Search for RbCl (rock salt): at what biaxial strain in the (001) plane is the static permittivity equal to 6.29, within 0.06? Each run is a PBEsol calculation in VASP 6.6.1. Runs are available only at -3, -1.5, 0, +1.5 and +3 %.

The search starts at 0 %. The result is 5.31. Too low. A second run at −3 % shows which way to go. It gives 5.06. Moving in that direction does not help. At +1.5 %, on the other side, the result is 5.68. The last step went the right way, but not far enough. The next run is at +3 %, further on. It gives 6.31. This meets the target of 6.29. No further runs. Exactly 6.29 would lie at about +2.95 %, interpolated between runs.